The minimum direct gap is to be calculated with PBEsol in VASP, one crystal at a time, until one of 13 crystals of space group P2_1/c is found with a value of 2.62 eV, within 0.10 eV. Earlier calculations give the mean nearest-neighbour distance for every candidate, as the following table shows.

\begin{tabular}{lr}
\hline
candidate & mean nearest-neighbour distance (Å) \\
\hline
LaLuAl2O6 & 1.8632 \\
Zn3Sb2O8 & 1.9258 \\
K2CO3 & 1.7711 \\
HfZn2SiO6 & 1.8694 \\
RuSbTe & 2.6031 \\
Cs3AlO3 & 2.2425 \\
OsP4 & 2.2137 \\
Zn3N2O8 & 1.5210 \\
BaPTe3 & 2.6336 \\
Pb2P2O7 & 1.6605 \\
LiNbO3 & 1.9031 \\
ZrSnO4 & 2.0725 \\
SiTe2O6 & 1.8159 \\
\hline
\end{tabular}

The choice of candidates is guided by a trend seen in earlier results for crystals of space group P2_1/c: where the mean nearest-neighbour distance is larger, the minimum direct gap is mostly smaller.

The first candidate is Zn3N2O8, with a minimum direct gap of 3.48 eV. The result lies above the target, which points to a larger mean nearest-neighbour distance. The next candidate is K2CO3, with 1.7711 Å, and it gives 3.83 eV. The result for K2CO3 moved away from the target, against the rule of thumb, so the mean nearest-neighbour distance is not all that counts. The search continues. Since the value is too high, the next crystal should have a larger mean nearest-neighbour distance. The choice is ZrSnO4, at 2.0725 Å, and it yields 2.58 eV. With this the search is complete. This crystal meets the target of 2.62 eV within the tolerance.